At what pressure does the density of CoNiPt2Si4 (Pm) reach 9.78 g/cm³, to within 0.01 g/cm³? We answer this with calculations using MACE-MPA-0 in MACE 0.3.16. Only the settings 0, 1.5, 3 and 6 GPa are open to calculation, so the search proceeds over this list alone.

At 0 GPa, the starting point, the result is 9.50 g/cm³. So far the value is too low. Since pressure raises the density, the next setting should lie on the side that corrects this, and we therefore try 3 GPa, which gives 9.65 g/cm³. If the last two results are joined by a straight line, the target falls at about 5.6 GPa. We calculate at 6 GPa, the available setting nearest to it, and get 9.78 g/cm³. That is close enough to 9.78 g/cm³ to meet the tolerance, and the search is therefore finished.

The following table brings the runs together in the order in which they were made, so the steps of the exercise can be followed at a glance.

| pressure (GPa) | density (g/cm³) |
|---|---|
| 0 | 9.50 |
| 3 | 9.65 |
| 6 | 9.78 |